We had 16 crystals of space group C2/c and wanted one with a formation energy of -1.93 eV/atom, give or take 0.10 eV/atom. Each candidate took its own PBE calculation in Quantum ESPRESSO, one after the other. Here is the volume per atom for each candidate, as known from earlier calculations.

| candidate | volume per atom (Å³) |
|---|---|
| MoP4 | 16.4 |
| Na4B2O5 | 11.9 |
| Zn3P2O8 | 13.7 |
| LiAuS2 | 20.3 |
| MgZnO2 | 9.9 |
| Ta3WC4 | 11.0 |
| MgGeO3 | 11.3 |
| Cu2GeO2 | 13.3 |
| In2PtBi2 | 26.4 |
| TiSi2O6 | 12.1 |
| Al2SiO5 | 8.7 |
| NaLiAg2O2 | 14.8 |
| YMn2O4 | 13.2 |
| Zn3As2O8 | 14.9 |
| Na2LiAgO2 | 15.3 |
| Zn3Sb2O8 | 15.9 |

The choice was guided by earlier results for crystals of space group C2/c, where those with a larger volume per atom mostly also had a higher formation energy.

1. The first candidate was MoP4, and its formation energy came out as -0.36 eV/atom.
2. Since the result was above the target, we moved to a smaller volume per atom and took Al2SiO5 (8.7 Å³), which gave -2.82 eV/atom.
3. Going by a straight line through the two latest results, we wanted a volume per atom near 11.5 Å³. That pointed to MgGeO3, with 11.3 Å³, which gave -2.13 eV/atom.
4. From the last two results, a straight line gave about 12.1 Å³ as the volume per atom to aim for. Among the remaining crystals TiSi2O6 was closest, at 12.1 Å³, and it gave -2.85 eV/atom.
5. TiSi2O6 broke the rule of thumb and moved away from the target, so more than volume per atom was at play. The search went on. To bring the value up, the next pick had a larger volume per atom. It was Zn3Sb2O8, whose volume per atom was 15.9 Å³, and the result was -1.22 eV/atom.
6. The linear estimate from the last two results gave a volume per atom of about 14.2 Å³ for the target. Nearest among the rest was Zn3P2O8, at 13.7 Å³, with a result of -1.93 eV/atom.

So this was the crystal we had been looking for.